The task: find the thickness of a film with (010) faces at which MgCu2O3 (Pmmn) has a density of states near the Fermi level of 0.46 states/eV per atom, to within 0.02 states/eV per atom. We compute with PBEsol in VASP 6.6.1. Only 4.7, 9.3, 14 and 18.7 Å are available as settings for the runs.

A first run at 4.7 Å returns 0.97 states/eV per atom. The run at the extreme setting returns a value above the target. This leaves settings on one side only, and the next candidate there is 9.3 Å. It yields 0.61 states/eV per atom. The value approaches the target without reaching it, so we run at 14 Å. The result is 0.52 states/eV per atom. That moves toward the target but falls short, so the next run is at 18.7 Å, which yields 0.47 states/eV per atom. This matches the target 0.46 states/eV per atom within the tolerance, so no further run is needed. The search uses four runs.